**Finding the thickness of a film with (110) faces that sets the electron affinity of CdSe (zinc blende)**

At which thickness of a film with (110) faces does the electron affinity of CdSe (zinc blende) reach 4.075 eV, within 0.020 eV? We answer this with PBE+D3(BJ) calculations in VASP. All crystal structures had been relaxed with PBEsol before these calculations. Calculations exist for 6.5, 8.6, 10.8 and 12.9 Å and for no other settings.

First run: 10.8 Å, giving 4.340 eV. That is too high. We need a second point to see the trend and choose 6.5 Å. The result is 4.065 eV. The value is close enough. The search ends after two runs.